**Finding the biaxial strain in the (110) plane that gives SiGe (zinc blende) a chosen mean nearest-neighbour distance**

For SiGe (zinc blende), we search for the biaxial strain in the (110) plane at which the mean nearest-neighbour distance equals 2.404 Å within 0.002 Å. All runs use PET-MAD-S 1.6 in UPET. The set of possible settings consists of -1.6, -0.8, 0, +0.8 and +1.6 % and nothing in between.

A first run at -1.6 % returns 2.377 Å. The current result is too low. We use the fact that stretching a crystal usually moves its atoms apart and choose -0.8 % as the next setting. This run gives 2.390 Å. The last two runs, joined by a straight line, reach the target near +0.06 %. The run at 0 %, the nearest setting, returns 2.405 Å. With this run the target 2.404 Å is met within the tolerance. The search is complete after three runs.